Selection of a crystal from crystals that contain selenium by its minimum direct gap

Which of 8 crystals that contain selenium reaches a minimum direct gap of 4.7 eV? A deviation of up to 0.1 eV is accepted. The candidates are calculated one after the other, using PBE0@PBE in GPAW. Before these calculations, all structures were relaxed with PBEsol. The table lists the known mean atomic mass of each candidate.

\begin{tabular}{lrr}
\hline
candidate & structure & mean atomic mass (u) \\
\hline
MgZn2Te2Se & Imm2 & 82 \\
Zn3SeS2 & Imm2 & 57 \\
Zn2SeS & P-4m2 & 60 \\
Cd6Te5Se & P3m1 & 116 \\
Cd2SeS & P-4m2 & 84 \\
MgZn2CdSe4 & Pm & 73 \\
NaBiSe2 & R-3m & 97 \\
Sr2TeSeO6 & Pm & 48 \\
\hline
\end{tabular}

For crystals that contain selenium, earlier results link the mean atomic mass to the minimum direct gap. A higher mean atomic mass mostly means a smaller minimum direct gap. Candidates are chosen accordingly.

The first candidate is Zn3SeS2. Its minimum direct gap comes out as 3.7 eV.

Since the value is too low, Sr2TeSeO6 follows. Its mean atomic mass of 48 u is lower. The calculation gives 4.7 eV.

The condition is fulfilled by this crystal. No further candidates are examined.